### Finding a crystal with a given maximum zone-centre phonon frequency without LO shift among crystals that contain tantalum

We look for a crystal among 9 crystals that contain tantalum whose maximum zone-centre phonon frequency without LO shift is 690 cm⁻¹, to within 20 cm⁻¹. Candidates are calculated one by one with SevenNet-l3i5 in SevenNet. Earlier calculations provide the mean nearest-neighbour distance for all candidates. They are collected here.

```
candidate,structure,mean nearest-neighbour distance (Å)
HfTi2TaO8,Cmmm,2.009
LuTaGe2O6,P4/mmm,2.133
TaW3Si8,Pmmm,2.628
Li2TaPO6,P4/m,1.888
LaTi2TaO8,I-4m2,1.899
TaNb2SbO10,P4mm,1.921
Na2TaSbO6,R-3,2.072
Zr2HfTaO8,Amm2,2.069
TiTaSi3Ge,C2,2.581
```

The choice is guided by what earlier results show for crystals that contain tantalum: where the mean nearest-neighbour distance is larger, the maximum zone-centre phonon frequency without LO shift is mostly lower. The search begins with Zr2HfTaO8, and the result is 598 cm⁻¹. Too low. Moving to a smaller mean nearest-neighbour distance, the search takes LaTi2TaO8, at 1.899 Å, which returns 845 cm⁻¹. From a linear estimate based on the last two results, the target should lie at a mean nearest-neighbour distance of roughly 2.006 Å. We take HfTi2TaO8, whose mean nearest-neighbour distance of 2.009 Å is nearest, and get 690 cm⁻¹. That matches the target of 690 cm⁻¹, so this crystal is the one sought.